Problem: at which share of Si replaced by Sn does the volume per atom of SiO2 (P6_322) reach 21.856 Å³, within 0.400 Å³? We answer this with calculations using HSE06 in VASP. The calculations are limited to the settings 0, 25, 50, 75 and 100 %.

Start with a run at 25 %. This gives 17.668 Å³.

That is too low. A single point does not show the trend. A run at 0 % gives 16.011 Å³.

Going that way made things worse. So we go the other way, to 50 %, and obtain 19.567 Å³.

A linear estimate from the last two runs gives about 82 %. The nearest setting we can use is 75 %. There the value is 21.931 Å³.

The result agrees with the target 21.856 Å³ within the tolerance. We stop after four runs.